The aim is to find, among 14 crystals that contain silicon, one with a band gap of 5.6 eV within 0.2 eV. Candidates are calculated one by one using PBEsol+D3 in GPAW 26.7.0. Before these calculations, all structures had been relaxed with PBE. The mean atomic mass of each candidate is already known and is listed below.

| candidate | mean atomic mass (u) |
|---|---|
| Si3Ge3N8 (Imm2) | 30 |
| SiO2 (P4_12_12) | 20 |
| SnSiO4 (Cmmm) | 35 |
| SiO2 (P6_222) | 20 |
| Si3N4 (P6_3/m) | 20 |
| Si3GeSnC3 (P3m1) | 39 |
| LaZn2Si2 (Imm2) | 65 |
| Si2GeC (P3m1) | 35 |
| Si4SnC5 (P3m1) | 29 |
| SiSnC2 (P3m1) | 43 |
| MgSiN2 (Pna2_1) | 20 |
| SnSiO4 (Pmn2_1) | 35 |
| SrZn2Si2 (Imm2) | 55 |
| Si3GeC6 (Cm) | 23 |

The search draws on a trend seen in earlier results for crystals that contain silicon, where a higher mean atomic mass mostly comes with a smaller band gap.

The calculation for Si2GeC, the first candidate, yields a band gap of 0.0 eV. Too low. The next choice is SiO2 (P4_12_12), whose mean atomic mass of 20 u is lower, and it yields 5.5 eV. The value is close enough to 5.6 eV, so this is the crystal required.